Which of the 10 films that contain selenium reaches an ionisation energy of 5.6 eV, within 0.1 eV, follows from calculations with LDA in CP2K, run for one candidate at a time.

The following table gives the mean nearest-neighbour distance of each candidate from earlier calculations.

```
candidate         crystal structure                     film  mean nearest-neighbour distance (Å)
GeSnTeSe(11-20)                 R3m                    8.3 Å                                2.661
Sn2PbSe3(001)                     –   9 Å, Sn at the surface                                2.872
GaAgSe2(110)                  I-42d                    4.2 Å                                2.385
MgZnSeS(11-20)                 P3m1                    8.1 Å                                2.347
Cu6Ag2SeO3(0001)                  –  12 Å, Se at the surface                                1.921
InTlSe2(101)                 I4/mcm                    7.6 Å                                2.674
Ge3Se2O4(101)                     –   7 Å, Se at the surface                                1.953
ZnHgSe2(11-20)                  R3m                    8.3 Å                                2.441
SnPb4Se5(010)                  R-3m                    8.6 Å                                2.790
ZnSe(10-10)                wurtzite                   10.3 Å                                2.372
```

For films that contain selenium, earlier results link a larger mean nearest-neighbour distance to a lower ionisation energy in most cases. The choice of the next candidate follows this trend.

1. A calculation for GaAgSe2(110), the first candidate, gives an ionisation energy of 6.1 eV.
2. Too high. A candidate with a larger mean nearest-neighbour distance follows, namely InTlSe2(101) at 2.674 Å, and yields 5.0 eV.
3. A linear estimate from the last two results places the target near a mean nearest-neighbour distance of 2.516 Å. The closest candidate left is ZnHgSe2(11-20), at 2.441 Å, which yields 5.6 eV.

After three runs, ZnHgSe2(11-20) reaches the target with a value of 5.6 eV.